The formation energy of crystals that contain gallium and the search for a target value

The task is to find, among 12 crystals that contain gallium, a crystal with a formation energy of −0.3239 eV/atom within 0.0300 eV/atom. We calculate one candidate after another with PBEsol, using VASP 6.6.1.

The table below lists the known mean atomic mass of each candidate.

| candidate | structure | mean atomic mass (u) |
|---|---|---|
| Ti3GaN4 | P3m1 | 33.7 |
| LiGa3In3Bi | P4mm | 96.2 |
| Ga4CdNiBi4 | C222 | 128.6 |
| Al2Ga2SbP3 | P3m1 | 51.0 |
| Al5GaP6 | Pm | 32.5 |
| Ga2InSb3 | C222 | 103.3 |
| ScAlGaInN4 | Imma | 39.1 |
| Ga3In3As2N4 | P3m1 | 63.3 |
| GaInAs2 | Pmmn | 83.6 |
| Ga12Co3Ir | Amm2 | 75.4 |
| AlGa5As4P2 | P1 | 61.4 |
| ScAlGa3InN6 | Cm | 40.0 |

Among crystals that contain gallium, a higher mean atomic mass mostly goes with a higher formation energy, according to earlier results. This guides which candidate I pick next.

For the first candidate, Ga4CdNiBi4, we obtain 0.1021 eV/atom. This is above the target, so we pick a crystal with a lower mean atomic mass next: LiGa3In3Bi, with a mean atomic mass of 96.2 u. It gives −0.0407 eV/atom. Because the result is too high, we move to a lower mean atomic mass and choose Ga12Co3Ir (75.4 u). Its result is −0.3204 eV/atom. The search stops here, after three runs, because this crystal meets the target closely enough.